We want to find the share of Li replaced by Na at which LiH (rock salt) has a lattice parameter a of 4.259 Å, to within 0.040 Å, using PBEsol in SIESTA 5.4.2. The settings open to us are 0, 25, 50, 75 and 100 %, and no runs are possible in between.

Starting from 50 %, the result is 4.464 Å.

Since the value is too high and one point alone gives no direction, we try 100 % next, which yields 4.800 Å.

A straight line through the last two runs reaches the target at about 19 %. The nearest available setting is 25 %, and it gives 4.257 Å.

With that, the result sits within the tolerance of the target, and the search closes after three runs.

The table below lists every run described above, in the order they were carried out.

| share replaced (%) | a (Å) |
|---|---|
| 50 | 4.464 |
| 100 | 4.800 |
| 25 | 4.257 |